Finding the share of Ca replaced by Zn for a set lattice parameter a in CaO (rock salt)

The task is to find the share of Ca replaced by Zn that brings the lattice parameter a of CaO (rock salt) to 4.6995 Å, within 0.0300 Å. Each run uses LDA in GPAW 26.7.0. Runs are possible at 0, 25, 50, 75 and 100 % only.

The initial setting is 75 %, and the result is 4.3496 Å. That falls short of the target. To learn which way to go, a second run at 50 % follows and returns 4.4851 Å. By a linear estimate from the last two runs, the target lies at about 10 %. At the nearest setting, 0 %, the result is 4.7205 Å. With this result inside the tolerance, the search concludes after three runs.